Which of 8 crystals that contain indium has an effective hole mass of 0.18 mₑ, within 0.02 mₑ, is settled here by calculating the candidates one after another with PBE+D3(BJ) in GPAW. Before these calculations, all structures were relaxed with PBE.

For each candidate, the minimum direct gap is already known from earlier calculations and is given in the following table.

| candidate | structure | minimum direct gap (eV) |
|---|---|---|
| Al2GaInO6 | Cm | 2.019 |
| AlIn2As2P | Cm | 0.465 |
| AlGaIn2S6 | R3 | 0.842 |
| Al2InAsP2 | P3m1 | 0.938 |
| Ga3In2P5 | Imm2 | 0.919 |
| AlGaInP3 | Imm2 | 1.408 |
| AlIn5P6 | P3m1 | 0.766 |
| Ga3In3As2P4 | Cm | 0.314 |

Within crystals that contain indium, earlier results show that the effective hole mass is mostly larger where the minimum direct gap is larger. This tendency guides the selection. With AlGaIn2S6 as the first candidate, the result is 0.68 mₑ. Since the value is too high, a crystal with a smaller minimum direct gap is chosen next. This is AlIn2As2P, with 0.465 eV, and it gives 0.09 mₑ. Too low a result points to a larger minimum direct gap, and AlIn5P6, at 0.766 eV, is calculated next, yielding 0.18 mₑ. With this result inside the tolerance, the search among crystals ends after three runs.